Problem: find the thickness of a film with (110) faces for which the minimum direct gap of InSb (zinc blende) is 0.83 eV, within 0.03 eV. Method: calculations with revPBE, carried out in PySCF 2.15.1. The geometry of each crystal was taken from a previous relaxation with PBE. Keep in mind that the crystal can be computed at 4.7, 7, 9.4 and 11.7 Å only.

The search begins with a run at 9.4 Å, which gives 0.77 eV. The first result falls short of the target. A second point is needed to see the direction, so we calculate at 4.7 Å and get 1.38 eV. With the target somewhere between the results at 4.7 Å and 9.4 Å, the next setting is 7 Å, lying between them. This gives 0.85 eV. The search is therefore complete after three runs, with the result within the tolerance.

The table below lists every run described above, in the order in which it was made.

| thickness (Å) | minimum direct gap (eV) |
|---|---|
| 9.4 | 0.77 |
| 4.7 | 1.38 |
| 7 | 0.85 |